Finding the biaxial strain in the (001) plane at which LuAl3 (Cu3Au type) has the desired volume per atom

This search concerns LuAl3 (Cu3Au type): which biaxial strain in the (001) plane brings its volume per atom to 17.918 Å³, within 0.050 Å³? Each run is a calculation with PBEsol in VASP. Runs may be made at -1, 0, +1 and +2 %. No other settings are possible.

Starting at +1 %, the result is 18.318 Å³.

It is known that stretching a crystal usually gives it more volume. With the current value too high, this points to 0 % as the next setting, which gives 18.057 Å³.

Drawing a straight line through the last two results places the target at about -0.5 %. The run is made at -1 %, the nearest setting, and gives 17.802 Å³.

Since -1 % and 0 % are neighbours among the available settings and bracket the target of 17.918 Å³ without either meeting the tolerance, no suitable setting exists. The better of the pair is -1 %, which gives 17.802 Å³. A linear fit between the two results puts the crossing at about -0.5 %.

A summary of the runs, in the sequence in which they were made, is given below.

| strain (%) | volume per atom (Å³) |
|---|---|
| 1 | 18.318 |
| 0 | 18.057 |
| -1 | 17.802 |